# Screening crystals that contain oxygen for a target volume per atom

The search looked for a volume per atom of 12.88 Å³, within 0.20 Å³, among 11 crystals that contain oxygen. Each candidate was calculated in turn in CP2K at the LDA level. The mean atomic mass was already known for each candidate and is listed below.

```
candidate,mean atomic mass (u)
ScNO4 (I4_1/amd),20.49
In4SiSnO10 (Amm2),47.88
TiPb3O6 (P4/mmm),76.55
PbTiO3 (I4/m),60.61
MgTiO3 (Imma),24.03
Al3NO3 (R-3m),20.42
KScTi2O6 (Amm2),27.58
SiO2 (rutile),20.03
ZnCd5O6 (P-3m1),60.29
AlCuO2 (P4mm),30.63
TiO2 (P6_422),26.62
```

The search was guided by a trend seen earlier for crystals that contain oxygen: where the mean atomic mass was higher, the volume per atom was mostly larger as well.

For the first candidate, AlCuO2, the result was 10.06 Å³. Since the value fell short of the target, the next candidate was In4SiSnO10, with a higher mean atomic mass of 47.88 u. Its result was 12.96 Å³. As this crystal met the target of 12.88 Å³, it was taken as the result of the search.